Here is our question. Which of 10 crystals that contain manganese has a Fermi velocity of 2.58 ×10⁵ m/s, within 0.10 ×10⁵ m/s? We calculate the Fermi velocity for one candidate at a time, using PBEsol in GPAW.

Here is a table of the volume per atom for all candidates. The values come from earlier calculations.

<table>
<tr><th>candidate</th><th>structure</th><th>volume per atom (Å³)</th></tr>
<tr><td>MnNiSb</td><td>half-Heusler</td><td>16.4</td></tr>
<tr><td>Mn2NiSi</td><td>F-43m</td><td>11.0</td></tr>
<tr><td>MnNiPdGe</td><td>F-43m</td><td>13.1</td></tr>
<tr><td>Mn2PtMo</td><td>F-43m</td><td>13.7</td></tr>
<tr><td>MnCo2Sb</td><td>Heusler</td><td>13.1</td></tr>
<tr><td>MnCoNiPd</td><td>Pmm2</td><td>12.2</td></tr>
<tr><td>MnFeCoNi</td><td>Pmm2</td><td>10.6</td></tr>
<tr><td>MnRu</td><td>CsCl type</td><td>12.9</td></tr>
<tr><td>MnS</td><td>rock salt</td><td>15.2</td></tr>
<tr><td>MnCoNi2</td><td>Pmmm</td><td>10.8</td></tr>
</table>

Earlier results for crystals that contain manganese show a trend. Those with a larger volume per atom mostly have a higher Fermi velocity. We use this to guide our choice.

Our first choice is MnCoNi2. For it we obtain 2.08 ×10⁵ m/s. This falls short of the target. Next we look for a larger volume per atom. We take Mn2NiSi, whose volume per atom is 11.0 Å³. It yields 1.50 ×10⁵ m/s. This step did not help. The result for Mn2NiSi went the wrong way. The volume per atom is only a rough guide. So we keep searching. Since the value is too low, MnCoNiPd is calculated next, its volume per atom (12.2 Å³) being larger. The result is 2.60 ×10⁵ m/s. This crystal fits. The search is over.